The question was which of these 10 crystals that contain nitrogen reaches an effective electron mass of 0.220 mₑ, give or take 0.040 mₑ. I worked through them one by one with vdW-DF-cx in VASP. All structures had been relaxed with PBEsol first, and I used them as they were.

For each candidate, the minimum direct gap is known from calculations done before:

| candidate | minimum direct gap (eV) |
|---|---|
| Li4NF (I4_1/a) | 2.432 |
| ZnSiN2 (R3m) | 0.725 |
| ScInN2 (P4/mmm) | 0.915 |
| GaIn2N3 (Immm) | 0.398 |
| GaAlN2 (R3m) | 2.712 |
| Sc4InN5 (R-3m) | 1.366 |
| SrLi4N2 (I4_1/amd) | 1.240 |
| Cs2PNO6 (Pm) | 3.046 |
| Rb2PNO6 (Pm) | 3.083 |
| Al2GaN3 (Immm) | 2.910 |

Among crystals that contain nitrogen, a larger minimum direct gap has mostly gone with a larger effective electron mass in earlier results. I let that steer which candidate to try.

1. The first candidate was Cs2PNO6. Its effective electron mass is 1.082 mₑ.
2. Too high. Next I took ZnSiN2, whose minimum direct gap is smaller (0.725 eV), and got 0.227 mₑ.

So this is the crystal I was looking for, and I stopped after two runs.